# ZnCd2Te3 (C2): setting the density by share of Te replaced by S

The aim is to find the share of Te replaced by S at which the density of ZnCd2Te3 (C2) reaches 5.65 g/cm³, to within 0.04 g/cm³. Calculations with r2SCAN in the unnamed plane-wave code are used for this. Runs can be performed only at 0, 16.7, 50, 83.3 and 100 %.

Starting at 50 % gives 5.28 g/cm³.

As the value is too low and the direction is not yet known, the next run is at 0 %. It yields 5.67 g/cm³.

That is close enough to 5.65 g/cm³, and the search finishes here.